Which of 13 crystals that contain bismuth has a Young's modulus of 60 GPa, within 8 GPa? I calculate the Young's modulus one candidate at a time with r2SCAN in the unnamed code.

Earlier calculations give the formation energy of each candidate:

```
candidate              structure  formation energy (eV/atom)
Mg3Bi2                     P-3m1                       -0.31
ScAlBi2O6                  P-6m2                       -2.25
La4Bi3Sb                   Pm-3m                       -1.37
AlGa3Bi3P                   Pmm2                       -0.09
Bi4TeSeO4                   Cmmm                       -0.99
MgSn2Bi2                    R-3m                        0.01
La4BiSb3                   Pm-3m                       -1.48
Mg2BiSb3O12                 Cmm2                       -1.81
Al2BiAs                     P3m1                       -0.23
Al2GaCd3Bi3Te3                Cm                       -0.28
BaSrBiCl                  P4/mmm                       -1.76
AlBiO3          cubic perovskite                       -2.19
NaMgBi                    P4/nmm                       -0.53
```

Among crystals that contain bismuth, a higher formation energy has mostly gone with a lower Young's modulus in earlier results. This guides which candidate I try next.

1. The first candidate is AlBiO3, and its Young's modulus comes out as 324 GPa.
2. The result is above the target. Next is AlGa3Bi3P, whose formation energy is higher at -0.09 eV/atom. It gives 73 GPa.
3. Too high. I pick MgSn2Bi2, with a higher formation energy of 0.01 eV/atom, and get 56 GPa.

That puts it within the tolerance of the target, so this is the crystal sought, found after three runs.